For Ta3VO10 (Pm) I look for the pressure at which the lattice parameter b comes to 3.6783 Å, within 0.0050 Å, using PET-OMAD-S calculations in UPET. For this question I work with the settings 0, 3, 6 and 9 GPa only, because those are the ones at which a run can be done.

To start, I take 9 GPa and get 3.6490 Å. The value so far is too low. Since pressure usually shortens the lattice parameters, I move to 6 GPa, which gives 3.6816 Å. This is near enough to 3.6783 Å, and the search is finished.